Selecting among crystals of space group P6_3mc that contain oxygen by density

Among 9 crystals of space group P6_3mc that contain oxygen, one is sought whose density is 5.9 g/cm³, within 0.1 g/cm³. Each candidate is calculated in turn, using PBE in VASP 6.6.1.

The following table gives the mean atomic mass of every candidate. This property is known in advance.

| candidate | mean atomic mass (u) |
|---|---|
| SmInO | 93.73 |
| MgO | 20.15 |
| Zn4SeO3 | 48.56 |
| SrAlO | 43.53 |
| ZrO | 53.61 |
| MgZn2O3 | 33.84 |
| SiGeO4 | 27.45 |
| BeSeO4 | 25.33 |
| ZnO | 40.69 |

Earlier results for crystals of space group P6_3mc that contain oxygen show that those with a higher mean atomic mass mostly have a higher density. This guides the choice. The search begins with MgZn2O3, which gives 4.6 g/cm³. The value is too low. So the search moves to a higher mean atomic mass. The next candidate is ZrO (53.61 u), which gives 5.7 g/cm³. This lies below the target. A crystal with a higher mean atomic mass is tried next: SmInO, at 93.73 u. The result is 6.7 g/cm³. No crystal met the target. The search rule and the computed values together suggest a mean atomic mass of 53.61 u to 93.73 u. Every untried candidate lies outside this range. In total, three runs were made. The closest result was 5.7 g/cm³, obtained for ZrO.